Among 9 crystals that contain aluminium, one with a formation energy of -0.917 eV/atom (tolerance 0.090 eV/atom) is sought. Each candidate is calculated in turn at the r2SCAN level in VASP.

Values of mean nearest-neighbour distance for each candidate, from earlier calculations, are listed below.

```
candidate          mean nearest-neighbour distance (Å)
Al2GaInSb2P2 (Cm)                               2.5062
TaAlCoCu (Pmm2)                                 2.4294
BaLaAlO4 (I4mm)                                 2.1292
Ti3Al (P6_3/mmc)                                2.8177
Al3BSb2As2 (Amm2)                               2.3793
AlAu (R-3m)                                     2.6955
AlGaPN (Pmc2_1)                                 2.0422
AlAsO4 (P3_121)                                 1.6931
Al8CuAg3 (C222)                                 2.6085
```

Earlier results for crystals that contain aluminium show that those with a larger mean nearest-neighbour distance mostly have a higher formation energy. This guides the choice of candidates. Starting with TaAlCoCu, the result is 0.003 eV/atom. Too high. Moving to a smaller mean nearest-neighbour distance, the next run is BaLaAlO4 (mean nearest-neighbour distance 2.1292 Å), with a result of -3.398 eV/atom. From a straight line through the two most recent results, the target lies at a mean nearest-neighbour distance of about 2.3482 Å. The next run is therefore Al3BSb2As2 (mean nearest-neighbour distance 2.3793 Å), giving -0.115 eV/atom. The search terminates here, after three runs, with no crystal found. The current results, read against the search rule, indicate a mean nearest-neighbour distance between 2.1292 Å and 2.3793 Å for the wanted crystal. No remaining candidate has a mean nearest-neighbour distance within these limits. The closest computed value was -0.115 eV/atom, for Al3BSb2As2.